This section describes a search among 11 crystals of space group P1 for a formation energy of -0.316 eV/atom, with a tolerance of 0.040 eV/atom. Calculations are performed with PBE in VASP 6.6.1, one candidate at a time. For each candidate, the mean nearest-neighbour distance obtained in earlier calculations is shown below.

```
candidate     mean nearest-neighbour distance (Å)
Mg4Si3GeN8                                   1.84
AlGa3In2AsP5                                 2.43
Nb8As5P3                                     2.58
ScAlGaInN4                                   1.98
TaVTe5Se3                                    2.73
AlGa2In3Sb6                                  2.73
TaVTeSe7                                     2.63
Cs4GaB3Se12                                  2.46
ScAl5WO12                                    1.89
GeSnSb4Te8                                   2.87
HfZn4Si2GeN8                                 1.87
```

Candidates are selected using a trend found in earlier results for crystals of space group P1: those with a larger mean nearest-neighbour distance mostly have a higher formation energy.

The first candidate is ScAl5WO12, for which a formation energy of -2.796 eV/atom is obtained.

A larger mean nearest-neighbour distance is sought in the next candidate because the last result lies below the target. This leads to GeSnSb4Te8, with 2.87 Å, which gives -0.069 eV/atom.

The last result exceeds the target. A candidate with a smaller mean nearest-neighbour distance is therefore calculated: TaVTe5Se3 (2.73 Å), which yields -0.301 eV/atom.

The target is thereby met within the tolerance, and this crystal is taken as the one looked for.